I looked for a crystal among 13 crystals that contain germanium with a longitudinal speed of sound of 3.992 km/s within 0.200 km/s, calculating one candidate at a time with CHGNet 0.3.0 in the chgnet package.

For every candidate, the mean atomic mass is known in advance:

| candidate | mean atomic mass (u) |
|---|---|
| Ge7Sn (P-43m) | 78 |
| Mg2Ge (antifluorite) | 40 |
| HfGeO4 (I-4m2) | 53 |
| Ti3GeS4O (P-6m2) | 40 |
| GeTe (rock salt) | 100 |
| GeSiC2 (P-4m2) | 31 |
| ZrGeO4 (P2/c) | 38 |
| CsRbGeF6 (F-43m) | 45 |
| ZrHfGe2O8 (C222) | 45 |
| WGeO5 (Pmma) | 48 |
| GeC (rock salt) | 42 |
| Ca2VGeO6 (P4/mmm) | 30 |
| GeSnO4 (Cmmm) | 43 |

Earlier results for crystals that contain germanium show that those with a higher mean atomic mass mostly have a lower longitudinal speed of sound. I used this to choose the candidates.

I started with WGeO5. Its longitudinal speed of sound comes out as 6.790 km/s. Above the target. Ge7Sn has a higher mean atomic mass, 78 u, and gives 3.186 km/s. That is too low, so the next candidate has a lower mean atomic mass: HfGeO4, at 53 u. It gives 5.707 km/s. No crystal was found. Given the results so far and the rule that set the order of the search, the window for the mean atomic mass is 53 u to 78 u. None of the remaining candidates lies in that window. The closest result: Ge7Sn, with 3.186 km/s.